**Searching crystals that contain cobalt for a target net spin moment per atom**

In this example we had 8 crystals that contain cobalt and wanted to find one with a net spin moment per atom of 0.8 μB, within 0.1 μB. We calculated the net spin moment per atom with rSCAN in VASP, one candidate at a time. The structures used here came from an earlier relaxation with r2SCAN.

Earlier calculations had given us the density of states near the Fermi level for each candidate. The table below lists them.

```
candidate,structure,DOS within 0.2 eV of the Fermi level (states/eV per atom)
CoCu,NiAs type,0.5
CoNi,NiAs type,1.0
CoRu,NiAs type,1.2
CoNi2Ir3Si3,P3m1,0.5
Fe5Co2Ni2Pt,P4mm,0.7
FeCoNiPt,P4mm,0.6
Co2Ni,CdI2 type,0.9
CdCoO2,P4/mmm,0.2
```

We used a trend seen in earlier results for crystals that contain cobalt: those with a higher density of states near the Fermi level mostly had a larger net spin moment per atom. This guided which candidate we picked.

Our first calculation was for CoRu, which gave 1.1 μB.

We were above the target. Following the rule of thumb, we tried CoNi, whose density of states near the Fermi level of 1.0 states/eV per atom is lower. The result was 1.2 μB.

Here the rule of thumb failed: the result for CoNi was further from the target than before. Other things besides the density of states near the Fermi level played a part, so we went on. Since the value was too high, the next candidate needed a lower density of states near the Fermi level. We took Fe5Co2Ni2Pt (0.7 states/eV per atom), which gave 2.1 μB.

With Fe5Co2Ni2Pt the value went the wrong way, even though the rule of thumb said otherwise. The density of states near the Fermi level was clearly not the only factor. We kept searching. Since the value was too high, the next candidate needed a lower density of states near the Fermi level. We took CdCoO2 (0.2 states/eV per atom), which gave 0.8 μB.

With 0.8 μB, CdCoO2 reached the target, so we stopped after four runs.